r2SCAN calculations in VASP, one candidate at a time, are used to find which of 13 crystals of space group C2 reaches a band gap of 2.76 eV within 0.10 eV. Each candidate's mean atomic mass is available beforehand:

```
candidate	mean atomic mass (u)
TaNb5Al4Mo6	83
Zn6TeS5	57
In2Ag2TeSe3	101
AlGa3In6P10	62
MgBe3Ge4P8	37
ZrTi3Si4Ge4	53
Li3Cu5O4	34
Si3Ge2SnN8	33
TaNb3As2P2	84
Al4GaSb2AsP2	56
Mg2Ge2SbAs3	68
Si4Se7S	58
Nb4As3N	76
```

Earlier results for crystals of space group C2 show that a higher mean atomic mass mostly goes with a smaller band gap, which guides the choice. For Nb4As3N, the first candidate, the band gap is 0.00 eV. The result falls short of the target. Next is Si3Ge2SnN8, with a lower mean atomic mass of 33 u, which yields 2.83 eV. This is the crystal sought, found after two runs.